**Tuning the density of Si2GeN4 (P2_1/m) by biaxial strain in the (100) plane**

The question here is the biaxial strain in the (100) plane at which the density of Si2GeN4 (P2_1/m) comes to 3.965 g/cm³, within 0.010 g/cm³. It is answered by calculations with PBEsol in VASP 6.6.1. Calculations can be done at -2.4, -1.2, 0, +1.2 and +2.4 % and at no other setting.

The first run, at -2.4 %, gives 4.081 g/cm³. It is known that stretching a crystal usually lowers its density. With the current value too high, the search continues at -1.2 %, which yields 4.019 g/cm³.

A linear estimate from the last two runs puts the target at about -0.2 %. The nearest available setting, 0 %, gives 3.959 g/cm³. This is within the tolerance, and the search ends.

The table below lists every run described above, in the order in which it was made.

| strain (%) | density (g/cm³) |
|---|---|
| -2.4 | 4.081 |
| -1.2 | 4.019 |
| 0 | 3.959 |